The task is to find, among 14 crystals that contain indium, a crystal whose Debye temperature is 534.78 K, to within 10.00 K. Each candidate is calculated in turn with PBE in VASP. We begin with what is already known. Earlier calculations provide the mean nearest-neighbour distance for every candidate, and these values are collected here.

\begin{tabular}{lrr}
\hline
candidate & structure & mean nearest-neighbour distance (Å) \\
\hline
Ga3InSbP3 & R3m & 2.471 \\
AlGa2InO6 & R3 & 1.953 \\
In2AsP & P3m1 & 2.610 \\
SrInN & P4\_2/mmc & 2.390 \\
GaInSbP & Pmm2 & 2.559 \\
AlInAu & half-Heusler & 2.757 \\
Al2In3Sb3As2 & Imm2 & 2.686 \\
GaInN2 & P4/mmm & 2.262 \\
YScInN3 & Imm2 & 2.310 \\
YInN2 & P4/nmm & 2.308 \\
Cs2NaInF6 & Fm-3m & 2.370 \\
Ba2InBi & Amm2 & 3.431 \\
La3InSi & Pm-3m & 3.085 \\
AlInAs2 & P3m1 & 2.532 \\
\hline
\end{tabular}

The choice is guided by earlier results for crystals that contain indium. In these, a larger mean nearest-neighbour distance mostly comes with a lower Debye temperature.

1. The search starts with AlInAs2, which gives 288.06 K.
2. Below the target: a smaller mean nearest-neighbour distance is needed, and AlGa2InO6, at 1.953 Å, gives 575.26 K.
3. This is too high, so a crystal with a larger mean nearest-neighbour distance comes next: GaInN2, with 2.262 Å. It gives 538.24 K.

Since the result lies within the tolerance of the target, this is the crystal we were searching for.